To find which of 10 films that contain fluorine has an ionisation energy of 9.3 eV within 0.2 eV, we run LDA calculations in GPAW, one candidate at a time. The geometries were taken from an earlier relaxation carried out with r2SCAN. Earlier calculations give the band gap of each candidate, as listed below.

| candidate | crystal structure | film | band gap (eV) |
|---|---|---|---|
| RbAsF6(11-20) | R-3 | 7.6 Å | 5.4 |
| BeF2(0001) | P3_121 | 7.0 Å | 6.8 |
| CaF2(111) | fluorite | 18.8 Å | 6.7 |
| RbNaF2(110) | P4/mmm | 13.2 Å | 4.5 |
| Cs2PtH3F3(110) | Fmm2 | 12.4 Å | 2.3 |
| BaCdAsF(100) | P4/nmm | 8.8 Å | 0.8 |
| GaInF6(11-20) | R-3 | 12.9 Å | 3.1 |
| PbF2(010) | Pnma | 7.7 Å | 4.3 |
| K2SiF6(110) | Fm-3m | 5.7 Å | 6.6 |
| Ca2SF2(10-11) | P-3m1 | 9.0 Å | 1.1 |

Among films that contain fluorine, earlier results indicate that the band gap and the ionisation energy tend to rise together. This is used to guide the choice.

Our first calculation, for CaF2(111), yields 8.4 eV. The last result is too low, which points to a crystal with a larger band gap. For BeF2(0001), with 6.8 eV, we get 9.2 eV. So this crystal is the one sought, found in two runs.